## Selecting among crystals that contain aluminium by their Young's modulus

This page records a search among 15 crystals that contain aluminium for a Young's modulus of 161 GPa (tolerance 7 GPa). Each candidate was calculated individually with optB88-vdW as implemented in VASP 6.6.1.

Earlier calculations provide the formation energy for every candidate, as given in the following table.

```
candidate             formation energy (eV/atom)
Li2TiAl (Heusler)                           0.04
AlCo3 (Cu3Au type)                         -0.19
TaAlRu2 (Heusler)                          -0.73
TiAl (P4/mmm)                              -0.42
Al3Co2 (P-3m1)                             -0.50
Al2CoPt (Heusler)                          -0.78
MnAlCoSi (F-43m)                           -0.40
LiAlAg2 (Heusler)                          -0.27
Al3Co (Cu3Au type)                         -0.23
YAl3 (Cu3Au type)                          -0.47
AlRu2Mo (Heusler)                          -0.30
NbAlRu2 (Heusler)                          -0.65
Al2CoNi (Heusler)                          -0.62
Al4PN3 (P-43m)                             -1.17
Al2Co (antifluorite)                       -0.38
```

In earlier results for crystals that contain aluminium, crystals with a higher formation energy have mostly shown a lower Young's modulus. This observation is used to choose among the candidates.

1. The search begins with TaAlRu2, which gives 329 GPa.
2. To lower the result, a candidate with a higher formation energy is needed. Li2TiAl, at 0.04 eV/atom, gives 108 GPa.
3. Linear estimate from the last two points: target at a formation energy of about -0.14 eV/atom. Closest remaining candidate: AlCo3, at -0.19 eV/atom. Result: 117 GPa.
4. The value lies below the target. Al2Co, whose formation energy is lower at -0.38 eV/atom, is therefore calculated next and gives 131 GPa.
5. To raise the result, a candidate with a lower formation energy is needed. Al3Co2, at -0.50 eV/atom, gives 196 GPa.
6. The last two results define a straight line. It reaches the target at a formation energy of about -0.44 eV/atom. Among those left, TiAl is closest, at -0.42 eV/atom, and gives 168 GPa.

The result falls within the tolerance, so this crystal is the one that was looked for, and the search ends after six runs.